Using PBEsol in Quantum ESPRESSO, we look for the biaxial strain in the (001) plane that brings the density of VW3 (Cmmm) to 16.55 g/cm³, with a tolerance of 0.02 g/cm³. The available settings are limited to -1, -0.5, 0, +0.5 and +1 %.

The first calculation is done at 0 %. It comes out at 16.63 g/cm³. Our current value is too high, and stretching a crystal usually lowers its density. The search therefore moves to +0.5 %, which gives 16.54 g/cm³. That does it: +0.5 % gives 16.54 g/cm³, close enough to the target of 16.55 g/cm³. In all, we made two runs.